### Finding a match for a given defect formation energy in point defects in crystals that contain molybdenum

There are 10 point defects in crystals that contain molybdenum. We need one with a defect formation energy of -0.52 eV within 0.10 eV. Each candidate is run separately with PBEsol in Quantum ESPRESSO.

Earlier calculations give the maximum shift of a host atom of each candidate:

```
candidate	crystal structure	defect	max. shift of a host atom (Å)
TaMoN2	P-6m2	Mo vacancy, cell of 35 atoms	0.124
WMo2C3	P-6m2	H interstitial, cell of 25 atoms	0.043
VMo3N4	P-3m1	N vacancy (next to 3 Mo and 3 V), cell of 31 atoms	0.073
WMoN2	P6_3/mmc	Mo-on-W antisite, cell of 32 atoms	0.009
In2MoO6	P-31m	O vacancy, cell of 26 atoms	0.630
AlPtMo6	Pm-3	Pt vacancy, cell of 31 atoms	0.055
YNbMo4	F-43m	Nb-on-Y antisite, cell of 24 atoms	0.032
AlMo3	Pm-3n	Al-on-Mo antisite, cell of 32 atoms	0.043
V2RuMo	Heusler	Mo-on-Ru antisite, cell of 32 atoms	0.017
WMo5	P4/mmm	C interstitial, cell of 25 atoms	0.363
```

In earlier results for point defects in crystals that contain molybdenum, maximum shift of a host atom and defect formation energy mostly rise together. A larger maximum shift of a host atom points to a higher defect formation energy. The next candidate is picked on that basis.

Start: the Pt vacancy in AlPtMo6, with a defect formation energy of 4.43 eV. Too high, so we look for a smaller maximum shift of a host atom. The Mo-on-W antisite in WMoN2 has 0.009 Å. It gives -0.60 eV. This crystal fits the target -0.52 eV. The search ends here, after two runs.